Pressure needed to reach a target lattice parameter c for SnPbTeSe (R3m)

Sought here is the pressure that gives SnPbTeSe (R3m) a lattice parameter c of 21.008 Å within 0.020 Å. The values come from PBEsol in GPAW 26.7.0. At settings other than 0, 1, 2 and 3 GPa, no runs can be done.

With 0 GPa as the starting point, the value is 21.408 Å. The value so far is too high. Since pressure usually shortens the lattice parameters, the next run moves to 2 GPa, which gives 21.124 Å.

By a linear estimate, the target lies at about 2.8 GPa. Running at the nearest setting, 3 GPa, yields 21.003 Å. This falls within the tolerance, so the search for 21.008 Å ends with three runs.